Finding the biaxial strain in the (001) plane that gives Fe4CoPt3 (I4/mmm) the wanted density of states near the Fermi level

At which biaxial strain in the (001) plane does the density of states near the Fermi level of Fe4CoPt3 (I4/mmm) reach 0.80 states/eV per atom, within 0.01 states/eV per atom? To answer this, we ran PBE calculations in VASP 6.6.1. Runs exist for -1.2, 0, +1.2 and +2.4 % and for no other settings.

The search begins at +1.2 %, with a result of 0.88 states/eV per atom. This is too high. A single run can't tell us which way to move, so the next run is at -1.2 %, giving 0.80 states/eV per atom. That is within the tolerance, so the search stops here.